### Tuning of the density of Ni3Pt (Cu3Au type) by pressure

At which pressure does the density of Ni3Pt (Cu3Au type) come to 13.016 g/cm³, within 0.020 g/cm³? This is answered by PBE calculations carried out in the unnamed code. Calculations can be carried out only at 0, 2, 4, 6 and 8 GPa.

At 0 GPa, a value of 12.624 g/cm³ is obtained. It is known that pressure raises the density. With the current value too low, 4 GPa was therefore chosen next, and 12.858 g/cm³ was obtained. Linear estimation from the last two runs gives about 6.7 GPa. The run is made at 6 GPa, the closest available, with the result 12.969 g/cm³. The last step went the right way but not far enough, so 8 GPa is tried next. It gives 13.076 g/cm³. No setting meets the target. The target of 13.016 g/cm³ lies between the results for the neighbouring settings 6 GPa and 8 GPa, but neither result is within the tolerance. The closest is 6 GPa, with 12.969 g/cm³. A straight-line interpolation between the two reaches the target at about 6.9 GPa.